Dependence of the longitudinal speed of sound of Ga2SbP (P-4m2) on share of Sb replaced by As

For Ga2SbP (P-4m2), the share of Sb replaced by As was sought at which the longitudinal speed of sound equals 4.886 km/s to within 0.030 km/s, using the unnamed code with PBE. No settings other than 0, 33.3, 66.7 and 100 % are accessible in the calculations.

The first setting tested was 0 %, giving 4.637 km/s. The first run was made at the extreme end of the available settings, and its result was too low. Only settings on one side therefore remain, and 66.7 % was taken next. It gave 5.096 km/s. From a straight line through the last two points, the target is expected at approximately 36 %, so the nearest available setting, 33.3 %, was used next, giving 4.888 km/s. The target of 4.886 km/s is thereby met within the tolerance, and the search was stopped.